Using vdW-DF-C09 in SIESTA, I looked for the biaxial strain in its plane that brings the mean nearest-neighbour distance of NbPtS4 (single layer) to 2.449 Å, to within 0.001 Å. I should say that runs are possible at 0, +1.2, +2.4 and +4.8 % and at nothing in between.

At 0 %, the first calculation gave 2.432 Å. The value so far is too low. Since stretching a crystal usually moves its atoms apart, the next setting belongs on the side that corrects this, so I tried +2.4 %, which gives 2.439 Å.

A straight line through the last two runs reaches the target at about +5.8 %. The nearest setting available is +4.8 %, which gave 2.449 Å. That meets the target within the tolerance, so there was no need to go further. In all, the search used three runs.